# Finding the biaxial strain in the (001) plane that gives KHg (P-1) a wanted volume per atom

The question is which biaxial strain in the (001) plane gives KHg (P-1) a volume per atom of 37.124 Å³, allowing a deviation of 0.100 Å³. I answer it with VASP, at the PBEsol level. I can only run calculations at the following settings: -1.5, 0, +1.5 and +3 %.

The first run, at 0 %, gives 35.831 Å³.

So far the result is too low. It is known that stretching a crystal usually gives it more volume. This points me to +3 %, and that run gives 37.147 Å³.

This is within the tolerance, so I stop here.